The density of states near the Fermi level should be 1.423 states/eV per atom, within 0.030 states/eV per atom. Candidates: 12 crystals that contain titanium, calculated in turn with PBE in VASP. Known mean nearest-neighbour distances of the candidates, from earlier calculations:

| candidate | structure | mean nearest-neighbour distance (Å) |
|---|---|---|
| Ti2Al2Cu3Ag | Pm | 2.5529 |
| ZrTi3Si2Ge2 | Pmmm | 2.6541 |
| TiB | rock salt | 2.2656 |
| ZrTiSi2 | Pmn2_1 | 2.5446 |
| CaLaTi2O6 | Fm-3m | 2.1235 |
| BaTiGe | P4/nmm | 2.9038 |
| TiNbPb2O6 | P4/mmm | 2.1572 |
| ZrHfTi2N4 | R3m | 2.1924 |
| Ti2NbAlRu4 | R-3m | 2.6359 |
| TiTaAl4 | F222 | 2.7426 |
| TiIrSi2 | Pmc2_1 | 2.4082 |
| TiCoAuMo | P4mm | 2.6252 |

Earlier results for crystals that contain titanium show that those with a larger mean nearest-neighbour distance mostly have a higher density of states near the Fermi level. This guides the choice of the next candidate.

1. First candidate: TiCoAuMo, density of states near the Fermi level 1.019 states/eV per atom.
2. Too low, so a crystal with a larger mean nearest-neighbour distance is next: BaTiGe (mean nearest-neighbour distance 2.9038 Å). It gives 1.407 states/eV per atom.

The result is close enough to 1.423 states/eV per atom, and the search ends with this crystal.